The question is which of 11 crystals of three elements has a band gap of 4.875 eV, within 0.060 eV. The band gap is calculated with PBEsol+D3 in SIESTA, one candidate at a time. Geometries were taken from an r2SCAN relaxation done beforehand.

The table below gives the known mean atomic mass of every candidate.

```
candidate,structure,mean atomic mass (u)
AlAgTe2,I-42d,98
Cd2SeS,P3m1,84
MgSnO2,Pmmn,44
MgZnO2,Cm,30
K2SnCl6,Fm-3m,46
Si3GeO8,C2,24
Al2InN3,Cmc2_1,35
K2SnBr6,Fm-3m,75
Ga3InN4,R3m,48
Al2In3P5,I-4m2,55
GaAlAs2,P3m1,62
```

Earlier results for crystals of three elements show a trend. Those with a higher mean atomic mass mostly have a smaller band gap. This trend guides the choice of candidates.

1. The first candidate is K2SnCl6. Its band gap comes out as 2.290 eV.
2. The value falls short of the target. The search moves to a lower mean atomic mass. MgZnO2 has 30 u and gives 1.905 eV.
3. The result for MgZnO2 moved away from the target, against the rule of thumb. So the mean atomic mass is not all that counts. The search goes on. We're under the target, so the next candidate should have a lower mean atomic mass. Si3GeO8 has 24 u, and it comes out at 4.857 eV.

This crystal is the one that was searched for.